Which of 8 crystals that contain iron has a Debye temperature of 361.03 K, within 8.00 K? We calculate the Debye temperature with BEEF-vdW in VASP 6.6.1, one candidate at a time.

For each candidate, the volume per atom is already known from earlier calculations. The values are collected in the following table.

| candidate | volume per atom (Å³) |
|---|---|
| FeCo2Pb (Heusler) | 14.544 |
| GaFeCo2 (Heusler) | 11.779 |
| FeSn (CsCl type) | 15.443 |
| Fe2CoPb (F-43m) | 14.519 |
| Fe2CoSn (F-43m) | 13.548 |
| InFeCo2 (Heusler) | 13.514 |
| Fe2CoGe (F-43m) | 11.739 |
| AlFe (CsCl type) | 11.905 |

Earlier results for crystals that contain iron show that those with a larger volume per atom mostly have a lower Debye temperature. We use this to guide the choice among the candidates. Our first calculation is for GaFeCo2, with a result of 463.79 K. The result is above the target. We therefore move to a larger volume per atom and try Fe2CoSn (13.548 Å³), which gives 361.97 K. This is the crystal we were looking for.